One at a time, candidates from 10 crystals of space group R3 are calculated with r2SCAN in the unnamed code, until one shows a formation energy of −0.43 eV/atom within 0.10 eV/atom. The table below gives the mean atomic mass of every candidate, which is known in advance.

```
candidate      mean atomic mass (u)
Sr2Al3Ge3PbH3                  57.0
AlGa2N3                        34.7
Mg2GeSnS6                      43.2
TaNbAg2O6                      58.6
Pd4TeSe7                       92.2
ZrTiZn2O6                      36.6
BaScAlB2O7                     28.6
Ge3Sn3P8                       58.7
Ga7As6P                        69.2
PdPt3Te5Se3                   130.5
```

In earlier results for crystals of space group R3, mean atomic mass and formation energy have mostly risen together, a higher mean atomic mass going with a higher formation energy. This helps decide which candidate to try.

1. The calculation for Ge3Sn3P8, the first candidate, gives 0.19 eV/atom.
2. Since the value is too high, the search turns to a lower mean atomic mass, choosing ZrTiZn2O6 (36.6 u). It gives −2.71 eV/atom.
3. A straight line through the last two results puts the target at a mean atomic mass of about 54.0 u. Among the crystals left, Sr2Al3Ge3PbH3 comes nearest, at 57.0 u, and gives −0.36 eV/atom.

This crystal is the one that was looked for, so the search ends after three runs.